### Crystals of space group P4/mmm screened for a target maximum zone-centre phonon frequency without LO shift

One candidate at a time, r2SCAN calculations in the unnamed code are used to find which of 15 crystals of space group P4/mmm reaches a maximum zone-centre phonon frequency without LO shift of 238.79 cm⁻¹, to within 20.00 cm⁻¹. The candidates are listed with their known mean atomic masses:

| candidate | mean atomic mass (u) |
|---|---|
| Ba2ScSbO6 | 53.74 |
| ZnAgPt2 | 140.85 |
| CaCuO2 | 33.91 |
| YScN2 | 40.47 |
| AuPd | 151.69 |
| CoMo | 77.44 |
| GaAuTeSe | 118.32 |
| GaInS2 | 62.17 |
| Sc3InN4 | 38.21 |
| AuPd2Sn | 132.13 |
| ZrAlCN | 36.06 |
| Ti2Al5Mo | 40.82 |
| Sr2ZrNbO6 | 45.54 |
| AgIr2W | 169.04 |
| ZrHfCO | 74.43 |

Previous results show that, for crystals of space group P4/mmm, the mean atomic masses and maximum zone-centre phonon frequencies without LO shift mostly move in opposite directions: a higher mean atomic mass goes with a lower maximum zone-centre phonon frequency without LO shift. The choice was made accordingly. The search begins with AgIr2W, which gives 188.70 cm⁻¹. To raise the value, AuPd is calculated (mean atomic mass 151.69 u, lower): 184.22 cm⁻¹. The result for AuPd moved away from the target, against the rule of thumb. The mean atomic mass is therefore not all that counts. The search is continued. Since the result is too low, AuPd2Sn follows, its mean atomic mass being lower at 132.13 u. It gives 181.54 cm⁻¹. Departure from the rule of thumb at AuPd2Sn: the result moved away from the target. More than the mean atomic mass is involved. The search is continued. Since the result is too low, GaAuTeSe follows, its mean atomic mass being lower at 118.32 u. It gives 183.33 cm⁻¹. The value falls short of the target. A lower mean atomic mass is chosen, that of CoMo (77.44 u), giving 239.70 cm⁻¹. This crystal is the one sought, and the search ends here.